We look for the biaxial strain in the (0001) plane that brings the c-axis product of resistivity and mean free path of NbN (NiAs type) to 18.98 ×10⁻¹⁶ Ω m², with a tolerance of 0.20 ×10⁻¹⁶ Ω m². The calculations use r2SCAN as implemented in the unnamed plane-wave code. The calculations are limited to a fixed set of settings, namely -2, -1, 0, +1 and +2 %.

The search begins at +2 %, with a result of 17.80 ×10⁻¹⁶ Ω m². Next came +1 %, which gave 18.89 ×10⁻¹⁶ Ω m². It was chosen because the first run, made at the outermost setting, had produced a value that was too low, leaving only the settings on one side. With 18.89 ×10⁻¹⁶ Ω m² at +1 %, the target of 18.98 ×10⁻¹⁶ Ω m² is reached, after two runs.